The task is to find the share of Se replaced by S that brings the Young's modulus of WMoSe4 (P-6m2) to 111.02 GPa, within 0.30 GPa, with PBE+D3(BJ) calculations in VASP. Calculations are available only at 0, 25, 50, 75 and 100 %.

The initial run at 50 % yields 110.42 GPa.

Since the value is too low and one run leaves the direction open, the next run is at 100 %, giving 114.63 GPa.

The target lies between the results at 50 % and 100 %, so the next run is at 75 %, between them. It gives 112.07 GPa.

The target of 111.02 GPa lies between the results for the neighbouring settings 50 % and 75 %, yet neither comes within the tolerance. The closer is 50 %, with 110.42 GPa, and a straight line between the two results reaches the target at about 59 %.